We seek the biaxial strain in the (001) plane for which the strain normal to the plane of MoSi2 (I4/mmm) equals −0.37 % within 0.09 %. The calculations are done with PBEsol using VASP 6.6.1. Calculations could be carried out at -2.4, -1.2, +1.2 and +2.4 % and at no other settings.

The first run, at −1.2 %, gives 0.47 %. The value obtained so far is too high. Since a crystal that is stretched in a plane usually gets thinner across it, the search moves to +1.2 %. This run gives −0.42 %. This is close enough to the target value of −0.37 %. The search therefore ends. By interpolation, the setting for exactly −0.37 % is about +1.07 %.